### Matching a target formation energy within crystals of space group Cmmm that contain selenium

We ask which of 15 crystals of space group Cmmm that contain selenium has a formation energy of -0.448 eV/atom, within 0.050 eV/atom, and calculate the formation energy one candidate at a time with PBEsol in VASP.

Earlier calculations give the volume per atom of each candidate, as the table lists.

| candidate | volume per atom (Å³) |
|---|---|
| NbGaSe2O2 | 16.2 |
| SnPb2Se3 | 27.8 |
| TaAsSe2O2 | 17.2 |
| NbBiSe4 | 27.5 |
| CdSn2Pb3TeSe5 | 27.6 |
| Zn4SeS3 | 16.5 |
| Cd6Te5Se | 26.3 |
| VAlSe2O2 | 14.3 |
| TaAlSe2O2 | 15.3 |
| AlSbSe2O2 | 16.9 |
| NbAlSe2O2 | 15.2 |
| ZrHfSe4 | 25.6 |
| Na3BiSe4 | 25.1 |
| Mg7ZnSe8 | 20.0 |
| GaIn3Se4 | 23.6 |

Earlier results for crystals of space group Cmmm that contain selenium show that those with a larger volume per atom mostly have a higher formation energy. This guides the choice of candidates.

The first candidate is TaAlSe2O2, and its formation energy comes out as -1.520 eV/atom. Too low. The next candidate, CdSn2Pb3TeSe5, has a larger volume per atom (27.6 Å³) and yields -0.445 eV/atom. The search therefore ends with this crystal after two runs.